**Searching among crystals of three elements for a crystal with a chosen mean nearest-neighbour distance**

The aim is to find which of 11 crystals of three elements has a mean nearest-neighbour distance of 2.4687 Å, within 0.0200 Å, calculating one candidate at a time with vdW-DF-C09 in SIESTA.

The mean atomic mass is already known for each candidate and is listed below.

```
candidate	structure	mean atomic mass (u)
LaGaAu	P6_3/mmc	135.20
LaGaO3	cubic perovskite	51.33
Al2CuAg	P-6m2	56.34
ZnNiBi2	P-3m1	135.51
SrZrO3	cubic perovskite	45.37
ScAgGe	P-62m	75.15
Ni3Sn3Sb	Cm	93.42
KZnF3	cubic perovskite	32.29
MoSeS	P-6m2	68.99
Mo2Se3S	P3m1	76.81
SnPbO2	Cmc2_1	89.48
```

Guiding the choice is a rule from earlier results for crystals of three elements: a higher mean atomic mass mostly comes with a larger mean nearest-neighbour distance.

Starting with Ni3Sn3Sb, the calculation gives 2.5829 Å. Too high. Next is Mo2Se3S, whose mean atomic mass of 76.81 u is lower, with a result of 2.4983 Å. From the last two results, a straight line points to a mean atomic mass of about 71.00 u. Closest to that is MoSeS, with 68.99 u, which gives 2.4791 Å. With 2.4791 Å, MoSeS meets the target after three runs.